# A target surface energy among films with (100) faces that contain tin

Among 14 films with (100) faces that contain tin, we search for one whose surface energy is 0.417 J/m² within 0.040 J/m². The candidates are calculated one by one with PET-OMAD-S, using UPET.

From earlier calculations, the mean nearest-neighbour distance of each candidate is already known. The values are listed below.

| candidate | crystal structure | film | mean nearest-neighbour distance (Å) |
|---|---|---|---|
| SnO2(100) | P4_2/mnm | 4.8 Å | 2.014 |
| TiSnAs2Te2(100) | Imm2 | 7.3 Å | 2.645 |
| Cu2AuPdSn2(100) | I4mm | 6.0 Å | 2.603 |
| LaCu2Sn2(100) | P4/nmm | 6.8 Å | 2.676 |
| Ag2PdSn(100) | Pmmn | 4.7 Å | 2.710 |
| AlSnBrN2(100) | I-4m2 | 7.4 Å | 1.993 |
| BeCdSn2P4(100) | I-4 | 11.3 Å | 2.310 |
| Li2Sn5(100) | P4/mbm | 5.1 Å | 2.905 |
| Cu2AgAuSn2(100) | I4mm | 6.2 Å | 2.634 |
| Al3Sn(100) | I4/mmm | 10.6 Å | 2.927 |
| SrSnP(100) | P4/nmm | 8.6 Å | 2.620 |
| Si2GeSnC2(100) | I-4m2 | 7.0 Å | 2.003 |
| Cu3Sn(100) | Pmmn | 6.4 Å | 2.585 |
| SnSb(100) | Pmna | 6.0 Å | 2.909 |

In films with (100) faces that contain tin, as earlier results show, the surface energy mostly decreases as the mean nearest-neighbour distance becomes larger. This served as our guide in the search.

For SnSb(100), the first candidate, the calculated surface energy is 0.276 J/m². Since the value is too low, the next choice is LaCu2Sn2(100), with a smaller mean nearest-neighbour distance of 2.676 Å. Its result is 0.892 J/m². The next candidate is chosen with a straight line through the last two results, which meets the target at a mean nearest-neighbour distance of about 2.856 Å. This is closest to Li2Sn5(100) (2.905 Å), which gives 0.435 J/m². That matches the target of 0.417 J/m², and the search stops after three runs.